We want the electron affinity of Hg (bcc) to come to 4.239 eV, within 0.050 eV, by changing the thickness of a film with (001) faces. Calculations with PBE in CP2K 2026.2 show when it does. The choice is limited to 3.8, 5.7, 7.6 and 9.4 Å, the only settings at which runs can be made.

We start at 3.8 Å and get 3.329 eV. The first result, taken at an end of the range, was too low. That leaves settings on one side only, so we go on with 7.6 Å, which yields 4.007 eV.

Closer, but not there yet, so the next run goes on to 9.4 Å: 4.253 eV. That is close enough to 4.239 eV, so we stop.